### Finding a match for a given surface energy in films that contain indium

Search among 9 films that contain indium for a surface energy of 0.5 J/m², tolerance 0.1 J/m². Method: PET-MAD-S 1.6+D3(BJ) in UPET 0.3.1, one candidate per run. Earlier calculations give the mean nearest-neighbour distance of each candidate:

```
candidate          crystal structure    film  mean nearest-neighbour distance (Å)
Sc4InN5(100)                    C2/m  13.8 Å                               2.1330
InP(110)                 zinc blende   8.2 Å                               2.5182
Ga2InAs3(100)                   Imm2   6.1 Å                               2.4666
GaInSb2(11-20)                   R3m   8.9 Å                               2.6822
GaIn2SbAs2(11-20)               P3m1   4.4 Å                               2.5393
In2S3(0001)                     R-3c   8.7 Å                               2.5728
Ga2InSb3(100)                   Imm2   6.6 Å                               2.6649
AlInO3(10-10)               P6_3/mmc   8.5 Å                               1.9003
ScInPN(11-20)                    R3m   7.5 Å                               2.1638
```

Earlier results for films that contain indium show that a larger mean nearest-neighbour distance mostly goes with a lower surface energy. This guides the choice.

Run 1 is AlInO3(10-10). The surface energy comes out at 1.3 J/m². Too high. We choose Sc4InN5(100), with a larger mean nearest-neighbour distance of 2.1330 Å. It gives 3.9 J/m². The result for Sc4InN5(100) moved away from the target, against the rule of thumb. The mean nearest-neighbour distance does not decide alone. The search continues. A crystal with a larger mean nearest-neighbour distance is required because the result lies above the target. GaInSb2(11-20), with a mean nearest-neighbour distance of 2.6822 Å, is calculated next and gives 0.6 J/m². That matches the target of 0.5 J/m². This is the crystal sought.